The search concerns 13 crystals of space group R3m, of which one with a band gap of 0.220 eV (within 0.050 eV) is wanted. Each band gap is calculated separately with PBEsol in FLEUR. All calculations were performed on structures relaxed with PBE.

Values of the mean atomic mass are known for all candidates and are summarised below.

```
candidate  mean atomic mass (u)
CoNi2Pd                    70.7
AlInSbN                    69.4
ZnHgS2                     82.5
Al2AsP                     40.0
Si6GeSn                    45.0
SrTiO3                     36.7
SiSnC2                     42.7
AlGaAsP                    50.7
AlInSbAs                   84.6
Al2CuAg                    56.3
MgZn4O5                    36.6
AlInSbP                    73.6
In7Ni4Sb                   96.7
```

Earlier results for crystals of space group R3m indicate that a higher mean atomic mass mostly comes with a smaller band gap, and the candidates are chosen with this in mind.

The search starts with SrTiO3, giving 2.093 eV. Since the target has been exceeded, In7Ni4Sb is chosen for its higher mean atomic mass of 96.7 u, and it gives 0.000 eV. With a straight line through the last two results, the target is placed at a mean atomic mass of about 90.4 u. Of the candidates left, AlInSbAs is nearest, at 84.6 u, and the result is 0.000 eV. As the value is too low, ZnHgS2 is calculated next, its mean atomic mass being lower at 82.5 u. The result is 0.236 eV. The target value of 0.220 eV is reached with this crystal, after four runs in total.